Calculations with PBE+D3(BJ) in VASP 6.6.1 are used to find the biaxial strain in the (001) plane at which the volume per atom of Mg2GeSnN4 (Pc) comes to 13.110 Å³, allowing a deviation of 0.020 Å³. Calculations can be performed only at the following settings: -1, 0, +1 and +2 %.

The search begins at −1 %, where the value obtained is 12.797 Å³. The value obtained so far is too low. Since stretching a crystal usually gives it more volume, the next run is made at +1 %, which gives 13.109 Å³. This value lies within the tolerance, so no further runs are needed.